At which biaxial strain in the (0001) plane does the minimum direct gap of CdBr2 (R-3m) come to 3.803 eV, within 0.020 eV? This is answered with HSE06@PBE in GPAW 26.7.0. Before these calculations, the structures were relaxed with rev-vdW-DF2. Values can be obtained at -1.2, 0, +1.2 and +2.4 %, but not in between.

Starting at 0 %, the value is 3.962 eV. The result is too high, but one run cannot show which way to move. A second run at +1.2 % gives 3.815 eV. This meets the target of 3.803 eV within the tolerance. The search is complete.